## Screening crystals that contain magnesium by band gap

Our goal is a band gap of 1.936 eV, within 0.200 eV, among 11 crystals that contain magnesium. We compute the band gap of one candidate after another with r2SCAN in GPAW. Earlier calculations give the formation energy of each candidate:

| candidate | formation energy (eV/atom) |
|---|---|
| Mg3Sc (P6_3/mmc) | 0.24 |
| Mg3ZnO4 (Cmmm) | -2.60 |
| K3MgCd2F9 (P-3m1) | -2.97 |
| MgAuSn (half-Heusler) | -0.48 |
| Mg2ZrSnO6 (I4/m) | -2.50 |
| MgGeO3 (R-3) | -2.35 |
| MgScInC (P-6m2) | -0.28 |
| Mg2GePbO4 (Cm) | -1.78 |
| CaMgNCl (I-4m2) | -1.32 |
| MgCu3O4 (P3m1) | -1.04 |
| Mg3Si2GeP6 (P31m) | -0.29 |

Earlier results for crystals that contain magnesium show that those with a higher formation energy mostly have a smaller band gap. We use this to guide the choice.

We begin the search with Mg2ZrSnO6 and obtain 2.971 eV.

The value is too high. Next comes Mg2GePbO4, whose formation energy of -1.78 eV/atom is higher, and it gives 1.871 eV.

So this is the crystal we want. The search takes two runs in total.